The aim of this search is to identify, among 11 antimony-doped crystals, one whose substitution energy equals 4.9 eV to within 0.2 eV. Each candidate was calculated individually with MACE 0.3.16 at the MACE-MPA-0 level. Each candidate's distance to the site's neighbours is already known from earlier calculations, and the values are tabulated as follows.

\begin{tabular}{lrrr}
\hline
candidate & crystal structure & defect & mean distance to neighbours (Å) \\
\hline
ZnCu2SiS4 & Pmn2\_1 & Sb-doped, cell of 32 atoms & 2.53 \\
Al4C3 & R-3m & Sb-doped, cell of 63 atoms & 2.51 \\
Zn2Cd3Se2S3 & Cm & Sb-doped, cell of 30 atoms & 2.65 \\
KMgF3 & cubic perovskite & Sb-doped, cell of 40 atoms & 2.21 \\
Si3Ge2 & R-3m & Sb-doped, cell of 30 atoms & 2.62 \\
SiSn & Cm & Sb-doped, cell of 32 atoms & 2.73 \\
CuPtAsS2 & Cmc2\_1 & Sb-doped, cell of 30 atoms & 2.70 \\
MgZnSi2O6 & R3 & Sb-doped, cell of 40 atoms & 2.01 \\
BaZrO3 & I4/mcm & Sb-doped, cell of 30 atoms & 2.06 \\
Ag2HgSiSe2S2 & C2 & Sb-doped, cell of 32 atoms & 2.56 \\
Zr3Sn & Pm-3n & Sb-doped, cell of 32 atoms & 3.12 \\
\hline
\end{tabular}

Previous results for antimony-doped crystals show a general tendency for the substitution energy to be lower when the distance to the site's neighbours is larger, and candidates were chosen with this in mind. For Sb-doped Ag2HgSiSe2S2, taken first, the result is 1.1 eV. As the result falls short of the target, we turned to Sb-doped MgZnSi2O6, whose distance to the site's neighbours is smaller (2.01 Å). The calculated value is 5.5 eV. Joining the last two points by a straight line suggests a distance to the site's neighbours of roughly 2.08 Å. We therefore calculated Sb-doped BaZrO3 (2.06 Å), the closest of those left, obtaining 6.1 eV. The result for Sb-doped BaZrO3 moved away from the target, contrary to the rule of thumb, so the distance to the site's neighbours is evidently not the only factor. As the result exceeds the target, we turned to Sb-doped KMgF3, whose distance to the site's neighbours is larger (2.21 Å). The calculated value is 6.4 eV. Contrary to the expected trend, Sb-doped KMgF3 moves the result away from the target, so the distance to the site's neighbours cannot be the sole guide. Being above the target, this result points to a larger distance to the site's neighbours. Sb-doped Al4C3, with 2.51 Å, was therefore calculated next and gives 4.8 eV. At 4.8 eV, Sb-doped Al4C3 fulfils the target of 4.9 eV, and the search ends after five runs.